Worked example: which pressure yields the wanted maximum zone-centre phonon frequency without LO shift for Si2GeSn (P3m1)

The task is to find the pressure that brings the maximum zone-centre phonon frequency without LO shift of Si2GeSn (P3m1) to 470.1 cm⁻¹, within 1.0 cm⁻¹. Each run is a calculation with PBE in CP2K 2026.2. The allowed settings are 0, 1, 2 and 4 GPa, and no others.

We begin at 2 GPa. The result is 456.8 cm⁻¹.

That is too low. A single point does not show the trend. A run at 0 GPa gives 441.7 cm⁻¹.

A linear estimate from the last two runs gives about 3.8 GPa. The nearest setting we can use is 4 GPa. There the value is 470.4 cm⁻¹.

That is close enough to 470.1 cm⁻¹. No further run is needed.